Selection of carbon-doped crystals by substitution energy

The question addressed here is which of 10 carbon-doped crystals has a substitution energy of 1.60 eV, within 0.10 eV. The substitution energy is calculated for one candidate at a time with LDA in GPAW 26.7.0. The table below lists the change in volume per atom of every candidate, taken from earlier calculations.

| candidate | crystal structure | defect | change in volume (%) |
|---|---|---|---|
| SiGe | P3m1 | C-doped, cell of 36 atoms | -3.63 |
| Si2GeSn | P3m1 | C-doped, cell of 32 atoms | -3.57 |
| Al3As2P | Imm2 | C-doped, cell of 30 atoms | -3.63 |
| Ge3N4 | P31c | C-doped, cell of 28 atoms | 0.71 |
| Si9Ge3N16 | P1 | C-doped, cell of 28 atoms | 1.50 |
| Ge | Ia-3 | C-doped, cell of 32 atoms | -3.64 |
| Al4AsP3 | Amm2 | C-doped, −1.2% biaxial strain in the (001) plane, cell of 32 atoms | -2.80 |
| Si5GeN8 | Pm | C-doped, cell of 42 atoms | 0.95 |
| Ge5SnN8 | R-3m | C-doped, cell of 28 atoms | 0.88 |
| BAs | P6_3/mmc | C-doped, cell of 48 atoms | -0.26 |

The choice of candidates rests on earlier findings for carbon-doped crystals, according to which their changes in volume per atom and substitution energies mostly increase together. The initial candidate, C-doped Ge5SnN8, gives a value of 3.36 eV. The value lies above the target. The next candidate is therefore C-doped Al4AsP3, with a smaller change in volume per atom of -2.80 %, and its calculation yields 1.96 eV. Because this value is above the target, the next calculation concerns C-doped Si2GeSn, whose change in volume per atom is smaller, at -3.57 %. It returns 1.54 eV. This crystal is therefore the one sought, and the search concludes.